## Control of band gap in CF4 (C2/c) by pressure

We seek the pressure for which the calculated band gap of CF4 (C2/c) equals 10.72 eV within 0.03 eV. All runs use r2SCAN+D3(BJ) in the unnamed code. The setting can take only the values 0, 1, 2, 3 and 4 GPa, and each run uses one of these.

The first run, at 2 GPa, gives 10.87 eV. The target is lower than this. A second run, at 0 GPa, is needed to see in which direction to proceed, and it gives 10.47 eV. A straight line through the last two runs reaches the target at about 1.3 GPa. The nearest available setting is 1 GPa, which gives 10.70 eV. This meets the target of 10.72 eV within the tolerance. The search is complete.